**Adjustment of pressure to obtain a given lattice parameter c in Nb2Se5 (I4/mmm)**

This section determines the pressure at which the lattice parameter c of Nb2Se5 (I4/mmm) reaches 12.33 Å, within 0.06 Å. The question is answered by calculations with SevenNet-0 in SevenNet 0.13.0. The set of permitted settings comprises 0, 1, 2, 3 and 4 GPa and nothing beyond these.

An initial calculation at 3 GPa yields 11.53 Å. The result so far is too low. The relation that pressure usually shortens the lattice parameters determines the side on which the search continues, and the calculation at 1 GPa yields 12.07 Å. The last two runs, joined by a straight line, indicate the target at roughly 0.0 GPa. The closest setting that can be used is 0 GPa, where the result is 12.30 Å. The result is therefore close enough to the target of 12.33 Å, and the search ends after three runs.